### A target formation energy and where to find it among crystals of space group I-4m2

Which of these 10 crystals of space group I-4m2 has a formation energy of −0.8481 eV/atom, within 0.1000 eV/atom? The formation energy is calculated for one candidate at a time with r2SCAN in the unnamed plane-wave code. We have the volume per atom for all candidates from earlier calculations. They are listed here.

\begin{tabular}{lr}
\hline
candidate & volume per atom (Å³) \\
\hline
HfPtRuSi2 & 15.377 \\
TaAl2Ru & 15.100 \\
HfPdRuSi2 & 15.287 \\
InGe & 22.644 \\
VWO4 & 10.315 \\
CuPtTeS & 18.269 \\
GePb & 25.633 \\
HfNiRuSi2 & 14.252 \\
GaIn2N3 & 14.084 \\
La3Si2N3O4 & 11.891 \\
\hline
\end{tabular}

We can use a trend seen before in crystals of space group I-4m2: a larger volume per atom mostly comes with a higher formation energy. It points to the next candidate.

We start with GePb and get 0.3366 eV/atom. The last result sits above the target. Next comes InGe, with its smaller volume per atom of 22.644 Å³, and it gives 0.2321 eV/atom. The result is too high. We move to CuPtTeS, whose volume per atom is smaller at 18.269 Å³, and get −0.0440 eV/atom. That is too high, so next is a crystal with a smaller volume per atom. This is HfNiRuSi2, at 14.252 Å³, and it gives −0.7550 eV/atom. This is the one. No further candidates are needed.